Band gap screening of sheets that contain aluminium against a target value

Using VASP 6.6.1 with PBE+D3(BJ), the band gap is calculated for candidates from 15 sheets that contain aluminium, one at a time, until one reaches 1.77 eV within 0.20 eV. The candidates and their mean nearest-neighbour distance, as obtained in earlier calculations, are tabulated below.

| candidate | form | mean nearest-neighbour distance (Å) |
|---|---|---|
| AlClO | 3 layers | 2.013 |
| Al2SbAs | 2 layers | 2.608 |
| AlGaO3 | single layer | 1.832 |
| AlIn3Bi2Sb2 | single layer | 2.887 |
| AlGaIn2Se6 | single layer | 2.495 |
| AlGaCl6 | 2 layers | 2.339 |
| Al2CuS4 | single layer | 2.250 |
| AlInCdS4 | single layer | 2.376 |
| Al2SeS | parallel, Se over Al | 2.383 |
| Al2PCl | 2 layers | 2.251 |
| NbAlAs2Br2 | 2 layers | 2.526 |
| NbAlBr2N2 | single layer | 2.190 |
| MnAlGaSe4 | single layer | 2.435 |
| Ti5AlI2 | single layer | 2.794 |
| Al2TeSe | parallel, Se over Te | 2.549 |

Previous results show a tendency, within sheets that contain aluminium, for a larger mean nearest-neighbour distance to go with a smaller band gap. This informs the order in which candidates are examined. Starting with Ti5AlI2 gives a band gap of 0.00 eV. This is too low, so a crystal with a smaller mean nearest-neighbour distance comes next: AlGaIn2Se6, whose mean nearest-neighbour distance is 2.495 Å. It gives 1.16 eV. Drawing a straight line through the two latest results gives a mean nearest-neighbour distance of about 2.338 Å. AlGaCl6, with 2.339 Å, is the nearest of those remaining and gives 3.86 eV. A straight line through the two most recent results gives an estimated mean nearest-neighbour distance of 2.460 Å for the target. MnAlGaSe4, whose mean nearest-neighbour distance of 2.435 Å is the nearest available, gives 0.00 eV. Linear estimate from the last two results: mean nearest-neighbour distance about 2.391 Å. Closest remaining candidate: Al2SeS, at 2.383 Å. Result: 1.74 eV. That matches the target of 1.77 eV to within tolerance, so this crystal is the one sought, found after five runs.